At which biaxial strain in the (001) plane does the band gap of Mo4Se7S (Pm) reach 0.51 eV, within 0.02 eV? I answer this with PBE+D3(BJ) calculations in VASP 6.6.1. Runs are possible at -3, -1.5, 0, +1.5 and +3 %, and at no settings outside this list.

Starting at 0 %, I get 0.71 eV. The value is above the target. With a single run I cannot tell which direction lowers it, so I try +1.5 % next and get 0.67 eV. Still short of the target, I go further in the same direction, to +3 %, which gives 0.51 eV. The search is complete after three runs, as the result falls within the tolerance.